On the biaxial strain in the (001) plane needed for a given volume per atom in Ni3Pd2RuSi3 (Amm2)

Which biaxial strain in the (001) plane gives Ni3Pd2RuSi3 (Amm2) a volume per atom of 12.22 Å³, within 0.02 Å³, is determined here by calculations with PBEsol in GPAW 26.7.0. Runs could be performed at -1.5, 0, +1.5 and +3 % and at no other settings.

A first calculation at +3 % gives 12.50 Å³.

The value so far was too high. Since stretching a crystal usually gives it more volume, the next run moved to +1.5 %, which gave 12.36 Å³.

On a straight line through the two latest results, the target falls at about 0.0 %, and the run at 0 %, the nearest available setting, gives 12.22 Å³.

The result falls within the tolerance, which concluded the search.